Finding a crystal with a target band gap among crystals that contain germanium

The aim is to find, among 12 crystals that contain germanium, one with a band gap of 0.53 eV to within 0.09 eV. Each candidate is calculated in turn with r2SCAN in VASP 6.6.1. Earlier calculations give the mean nearest-neighbour distance of each candidate:

<table>
<tr><th>candidate</th><th>structure</th><th>mean nearest-neighbour distance (Å)</th></tr>
<tr><td>GeSnSe2</td><td>P4/mmm</td><td>2.9143</td></tr>
<tr><td>Ti3WSi2Ge2</td><td>Pmmm</td><td>2.5779</td></tr>
<tr><td>SiGe11</td><td>Cm</td><td>2.4377</td></tr>
<tr><td>Ge5SnTeSe5</td><td>P3m1</td><td>2.6963</td></tr>
<tr><td>Be2SiGeAs3P</td><td>P1</td><td>2.2391</td></tr>
<tr><td>YCo6Ge6</td><td>P6/mmm</td><td>2.4397</td></tr>
<tr><td>NaGeI3</td><td>R3m</td><td>2.8269</td></tr>
<tr><td>ZrWSiGe</td><td>Pmm2</td><td>2.5596</td></tr>
<tr><td>Si4GeSn2PbO16</td><td>Cm</td><td>1.8331</td></tr>
<tr><td>HfGeSn2O8</td><td>Immm</td><td>1.9706</td></tr>
<tr><td>MgGeSeC</td><td>Pmm2</td><td>2.1460</td></tr>
<tr><td>ZnGeAs2</td><td>Ama2</td><td>2.4227</td></tr>
</table>

For crystals that contain germanium, earlier results link a larger mean nearest-neighbour distance to a smaller band gap in most cases. Candidates are picked with this in mind.

1. The first result, for GeSnSe2, is 0.00 eV.
2. To raise the value, the next candidate has a smaller mean nearest-neighbour distance. This is Ge5SnTeSe5 at 2.6963 Å, giving 0.43 eV.
3. A linear estimate from the last two results gives a mean nearest-neighbour distance of about 2.6456 Å. The closest remaining candidate is Ti3WSi2Ge2, at 2.5779 Å, which yields 0.00 eV.
4. Ti3WSi2Ge2 did not follow the expected trend: its result lies further from the target. Other factors besides the mean nearest-neighbour distance matter, and the search continues. Since the value is below the target, we turn to SiGe11, with a smaller mean nearest-neighbour distance of 2.4377 Å. It returns 0.48 eV.

That meets the target of 0.53 eV within the tolerance. The search ends here, after four runs.